## On the share of Cu replaced by Pt required for a given density of LaCu5 (P6/mmm)

The task is to find the share of Cu replaced by Pt at which the density of LaCu5 (P6/mmm) reaches 16.3 g/cm³, within 0.4 g/cm³. This is answered by calculations with r2SCAN in VASP. A run may be performed at each of the settings 0, 40, 60, 80 and 100 %, but at no other setting.

Starting at 40 %, the calculation gives 11.8 g/cm³. The result lies below the target, and one run alone does not indicate the direction of change. A second run at 0 % gives 8.1 g/cm³. Taking the last two runs and assuming a straight line, the target is expected near 89 %. The nearest possible setting is 80 %, and it gives 15.1 g/cm³. A straight line through the last two runs reaches the target at about 94 %. The nearest available setting is 100 %, which gives 16.5 g/cm³. This is within the tolerance, and the search ends here.